Tuning the in-plane stress of ZnCo6GeC2 (P4/mmm) through the biaxial strain in the (001) plane

Using LDA in the unnamed plane-wave code, we search for the biaxial strain in the (001) plane that gives ZnCo6GeC2 (P4/mmm) an in-plane stress of −5.13 GPa, within 0.90 GPa. The choice is limited to -1.6, -0.8, +0.8 and +1.6 %, because runs were possible only at these settings.

The search begins at +0.8 %, and the result there is 4.24 GPa.

Up to this point the value was too high. It is known that more stretching needs more tensile stress, so the search moved to −0.8 % and obtained −4.50 GPa. This is within the tolerance, so the search ended after two runs.